The aim here is to find the pressure at which the mean nearest-neighbour distance of Ni2SiGe (Heusler) reaches 2.4327 Å, within 0.0030 Å. Calculations with SCAN in VASP provide the answer. Because runs can only be performed at 0, 4, 8 and 12 GPa, the question comes down to choosing among these settings.

The first run, at 0 GPa, gives 2.4699 Å. So far the result is too high. Physics offers a guide here: pressure usually brings the atoms closer together. Following that hint, the next run uses 4 GPa and yields 2.4521 Å. Fitting a straight line to the last two points puts the target near 8.4 GPa. At 8 GPa, the nearest setting available, the result is 2.4377 Å. That moved in the right direction without quite getting there, and a run further on at 12 GPa gives 2.4245 Å. Settings 8 GPa and 12 GPa sit next to each other in the available range, and the target of 2.4327 Å falls between their results. Neither is close enough to count, however. The best that can be offered is 8 GPa, which gives 2.4377 Å, together with a linear estimate of about 9.5 GPa for where the target would be reached.